Biaxial strain in the (001) plane required for a given density of Fe2Ni3Pt3 (P4mm)

The biaxial strain in the (001) plane is sought at which Fe2Ni3Pt3 (P4mm) has a density of 13.81 g/cm³, with a tolerance of 0.03 g/cm³. Calculations with PET-OMat-S in UPET 0.3.1 decide the question. Only the settings -2, -1, 0, +1 and +2 % can be computed.

At −2 % the calculation yields 14.33 g/cm³. It is known that stretching a crystal usually lowers its density. With the present value too high, the next run uses −1 % and gives 14.04 g/cm³. Assuming a straight line through the last two results, the target lies near −0.2 %. The run is made at the closest available setting, 0 %, and gives 13.90 g/cm³. A straight line through the two most recent runs puts the target at roughly +0.6 %. The next run uses +1 %, the closest possible setting, and yields 13.80 g/cm³. The tolerance is met, and no further runs are needed. The search took four runs.